Our goal was a lattice parameter a of 4.21 Å, within 0.02 Å, for InAs (wurtzite). The question was which share of In replaced by Ga gave this, and we found out by calculation with PBEsol in VASP. We could only run calculations at 0, 25, 50, 75 and 100 %, so we limited the search to these settings.

As a starting point we chose 100 %. The result was 3.99 Å. We had started at one end of the range, and the result there was already too low. Because no setting lay further out on that side, the search could only continue in the other direction. The next run used 50 % and returned 4.14 Å.

The last two runs defined a straight line, which met the target at about 27 %. We chose 25 % as the nearest setting, and it gave 4.22 Å. That result fell within the tolerance of the target, and we ended the search after three runs.